# BaSnO3 (cubic perovskite): choosing the strain along [001] under uniaxial stress to reach a target band gap

We want to find the strain along [001] under uniaxial stress at which BaSnO3 (cubic perovskite) has a band gap of 0.142 eV, give or take 0.010 eV. The runs use rVV10 in VASP 6.6.1. For this question the available settings are -1, 0, +1 and +2 %. Intermediate values cannot be run.

We start at +1 % and obtain 0.213 eV. The result lies above the target, but a single run says nothing about the direction. A second run at 0 % gives 0.283 eV. Following a straight line through the last two runs leads to roughly +2.0 %. The closest available setting, +2 %, yields 0.146 eV. With this result inside the tolerance, the search is complete. It took three runs in total.